The target is a band gap of 0.293 eV, with a tolerance of 0.070 eV, and the candidates are 11 crystals that contain selenium. Their band gap is calculated one by one with revPBE+D3(BJ) in GPAW 26.7.0. The mean atomic mass of every candidate is already known and is listed in the following table.

| candidate | structure | mean atomic mass (u) |
|---|---|---|
| Ga2TeSe | R3m | 87 |
| Ga2TeSe | P-6m2 | 87 |
| Be4SeS3 | P-43m | 26 |
| In4SeS3 | P3m1 | 79 |
| Ga4SeS3 | P3m1 | 57 |
| Zn4SeS3 | P-43m | 55 |
| SnSe2 | P6_3/mmc | 92 |
| Cd4SeS3 | P-43m | 78 |
| Al2SeS | P-6m2 | 41 |
| MgCdSe2 | I-42d | 74 |
| SnSe2 | CdI2 type | 92 |

The choice was guided by a trend seen in earlier results for crystals that contain selenium, namely that a higher mean atomic mass mostly comes with a smaller band gap.

The first candidate is Al2SeS, and its band gap comes out as 1.169 eV.

As this is above the target, the next candidate is Ga4SeS3, whose mean atomic mass of 57 u is higher. Its calculation yields 1.355 eV.

The result for Ga4SeS3 moved away from the target, contrary to the rule of thumb, which shows that the mean atomic mass is not the only factor. The search nevertheless continues. Since the result lies above the target, the next candidate should have a higher mean atomic mass. This is Ga2TeSe (R3m), with 87 u, and its calculation gives 0.336 eV.

This crystal therefore meets the target of 0.293 eV, and no further candidates need to be examined.